Candidates are 9 crystals of space group Fm-3m. Want Fermi velocity at 2.661 ×10⁵ m/s, within 0.100 ×10⁵ m/s. PBE in Quantum ESPRESSO 7.5, one at a time.

Each candidate already has a calculated volume per atom. The values are below.

```
candidate,volume per atom (Å³)
Ca3In,32.698
TaNb3,18.204
V3Si,12.983
AlFe3,11.830
AlNi3,11.407
Ni3Pd,12.230
Ru3Si,13.648
LaMg3,26.476
AlW3,15.768
```

For crystals of space group Fm-3m, a larger volume per atom mostly goes with a higher Fermi velocity. That is from earlier results. We use it to pick the next candidate. Began with AlW3, which gives 4.521 ×10⁵ m/s. The value is too high. With a smaller volume per atom of 11.830 Å³, AlFe3 is next and gives 2.598 ×10⁵ m/s. This is the one. We stop here.